This search looks for the pressure at which the Debye temperature of BaTe (rock salt) hits 185.45 K to within 0.50 K, using PBEsol as implemented in Quantum ESPRESSO 7.5. Runs are possible only at 0, 1, 2 and 3 GPa.

We start at 0 GPa and get 175.95 K.
The first run sat at one end of the available range and came out too low, so only settings on one side remain. The next run uses 1 GPa and gives 179.64 K.
Fitting a straight line to the last two runs gives an estimate of about 2.6 GPa. We take 3 GPa, as close as we can get, and obtain 185.25 K.
That meets the target of 185.45 K within the tolerance, so no further runs are needed.